Among 8 crystals that contain phosphorus, one with an effective hole mass of 0.747 mₑ within 0.007 mₑ is sought. Candidates are calculated one after another using LDA in SIESTA 5.4.2. All structures had been relaxed with r2SCAN prior to the calculations reported here. The table below lists the minimum direct gap of each candidate, taken from earlier calculations.

| candidate | minimum direct gap (eV) |
|---|---|
| AlGaIn2P4 (P-4m2) | 1.23 |
| Ga5As4P (R3m) | 0.50 |
| Si2PN3 (P2_1) | 2.33 |
| AlInP2 (R3m) | 1.42 |
| Al3InP4 (P-4m2) | 1.46 |
| AlGa6As5P2 (R3m) | 0.75 |
| AlIn5As2P4 (P3m1) | 0.35 |
| AlGa4In3P8 (Pm) | 0.96 |

For crystals that contain phosphorus, previous results show a larger effective hole mass in most cases where the minimum direct gap is larger. This relation directs the search.

1. Calculated first, AlGa6As5P2 has an effective hole mass of 0.131 mₑ.
2. As the result falls short of the target, the next candidate has a larger minimum direct gap. This is Si2PN3, at 2.33 eV, which gives 0.743 mₑ.

This crystal thus meets the target of 0.747 mₑ within the tolerance and ends the search after two runs.